I ask which of 13 crystals that contain cadmium has an elastic constant C12 of 141.07 GPa, within 4.00 GPa, and calculate the elastic constant C12 for one candidate at a time with PBEsol in VASP 6.6.1. For each candidate, the table gives its formation energy from earlier calculations.

| candidate | structure | formation energy (eV/atom) |
|---|---|---|
| MgZnCdTe3 | P6_3mc | −0.5105 |
| CaCd2SbP | P3m1 | −0.4833 |
| CdSnSb2 | I-42d | 0.0058 |
| Li2TlCd | F-43m | −0.2698 |
| Cs2CdS2O6 | R-3m | −1.6162 |
| CdTe2 | Pa-3 | −0.1795 |
| HgCdSe2 | P6_3mc | −0.3738 |
| ZnCdO2 | P3m1 | −1.2072 |
| ScInCdO4 | R3m | −2.1351 |
| KCdP | P4/nmm | −0.3542 |
| Cd2HgS3 | P3m1 | −0.4703 |
| In4CdP4Se | R3m | −0.2639 |
| MgCdSn2O6 | R3 | −1.8569 |

In earlier results for crystals that contain cadmium, crystals with a higher formation energy mostly had a lower elastic constant C12. I rely on this when picking the next candidate. For Cd2HgS3, the first candidate, the result is 50.00 GPa. Since the result lies below the target, I choose a candidate with a lower formation energy. It is ScInCdO4 (−2.1351 eV/atom), and the result is 138.45 GPa. This crystal fits 141.07 GPa, and it ends the search after two runs.